**Finding the strain along [100] under uniaxial stress that gives ZrS3 (P2_1/m) a chosen transverse strain**

The task: find the strain along [100] under uniaxial stress at which ZrS3 (P2_1/m) has a transverse strain of 0.211 %, within 0.030 %. We calculate with HSE06+D3 in VASP. We treat the settings as a discrete list: -2, -1, +1 and +2 %. A run at any value outside this list is not possible.

The first run, at −2 %, gives 0.321 %. The last value is too high, and a crystal that is stretched in one direction usually shrinks across it. So we step to +1 %, where the calculation returns −0.093 %.

We fit a straight line to the last two runs and read off about −1.2 %. The run at −1 %, nearest to that, gives 0.211 %. This result meets the target within the tolerance, and the search ends.